## Finding the share of As replaced by N that gives GaAs (zinc blende) a chosen volume per atom

In this search, the setting that changes is the share of As replaced by N, and the goal is a volume per atom of 19.40 Å³ for GaAs (zinc blende), within 0.60 Å³. All runs use MS-B86bl in VASP. The calculations can only be carried out at a fixed set of settings, namely 0, 25, 50, 75 and 100 %.

The first run, at 75 %, gives 14.09 Å³. That is too low, and a single run does not show which way to move, so a second run is made at 100 %. It gives 11.55 Å³.

If the result changed in a straight line, the target would lie at about 23 %. The run at 25 %, the nearest available setting, gives 19.82 Å³. The value now falls within the accepted range around the target, so the search is complete after three runs.